**Density of FeCo (CsCl type) as a function of share of Fe replaced by Al**

Calculations with PET-OMat-S in UPET 0.3.1 were used to find the share of Fe replaced by Al that brings the density of FeCo (CsCl type) to 7.745 g/cm³ within 0.100 g/cm³. Within this data set, the setting takes the values 0, 25, 50, 75 and 100 % only.

At 0 %, the first calculation yields 8.302 g/cm³. A value that is too high at the very end of the range leaves only the settings on one side to be tried, and the search accordingly moved to 50 %, where the result was 7.213 g/cm³.

Drawing a straight line through the last two points places the target at about 26 %. The run at 25 %, the nearest available setting, gives 7.717 g/cm³. With this result inside the tolerance, the search is complete. It required three runs.